# Finding the strain along [001] under uniaxial stress at which HfNbO4 (P-4m2) reaches a target density

The density of HfNbO4 (P-4m2) is to reach 8.41 g/cm³, within 0.01 g/cm³, by a suitable choice of strain along [001] under uniaxial stress. Calculations with PET-OMat-S in UPET find it. We may compute the crystal at -1, 0, +1 and +2 % and at no other setting.

Start at 0 %: the result is 8.35 g/cm³. With the value too low and given that stretching a crystal usually lowers its density, the search moves to -1 %. Result: 8.41 g/cm³. This matches 8.41 g/cm³ within the tolerance, which ends the search.